## Matching a wanted band gap among crystals of four elements

Can one of 11 crystals of four elements reach a band gap of 0.62 eV? A match within 0.10 eV counts. We test candidates one after another with revPBE+D3(BJ), run in CP2K. A separate method, r2SCAN, was used earlier to relax the crystal structures. The table below gives the mean atomic mass of each candidate, which is known in advance.

```
candidate          mean atomic mass (u)
Ba3Al3SiGe2 (R32)                    74
Al2SnPbO6 (I-42m)                    48
Al3InP2O10 (P1)                      26
KAg2AsO4 (I-42m)                     49
Al2Ga3InAs6 (Pm)                     69
CaAl2SnO6 (R32)                      31
SrAl2SnO6 (I-42m)                    36
Ba3Al3Si2Ge (R32)                    69
Zn4SiGe3N8 (P1)                      39
Cs2NaBiI6 (Fm-3m)                   126
AlInPO5 (P1)                         32
```

Earlier results give a useful hint, at least for crystals of four elements. The mean atomic masses and band gaps mostly move in opposite directions. So a candidate with a higher mean atomic mass likely has a smaller band gap.

The first candidate is Ba3Al3SiGe2. Its band gap comes out at 0.00 eV. The result is below the target. We turn to a crystal with a lower mean atomic mass: Al2Ga3InAs6, at 69 u. Its result is 0.62 eV. That is close enough to 0.62 eV. The search among the crystals ends here.